Target: a static permittivity of 7.5, within 0.4, among 11 crystals of three elements. Each candidate is calculated in turn with LDA in the unnamed code. Each candidate's band gap, as obtained in earlier calculations, is given in the table.

```
candidate                  band gap (eV)
BaSnO3 (cubic perovskite)            1.1
Si3Ge3N8 (Imm2)                      2.1
Mg3ZnO4 (Pm-3m)                      2.5
CaZrF6 (Fm-3m)                       7.1
Al2GaP3 (P3m1)                       1.4
MgBe2As2 (P-3m1)                     0.3
MgZnS2 (P-4m2)                       2.6
MgBe2N2 (P-3m1)                      4.2
Al3BN4 (P-43m)                       3.3
Li3PSe4 (I-42m)                      1.8
Al3AsP2 (P3m1)                       1.2
```

The choice is guided by earlier results for crystals of three elements: where the band gap is larger, the static permittivity is mostly lower.

1. The static permittivity of Al2GaP3, the first candidate, comes out as 11.2.
2. The value is above the target. A candidate with a larger band gap, MgZnS2 at 2.6 eV, gives 7.7.

The result meets the target of 7.5 within tolerance, and the search ends with this crystal after two runs.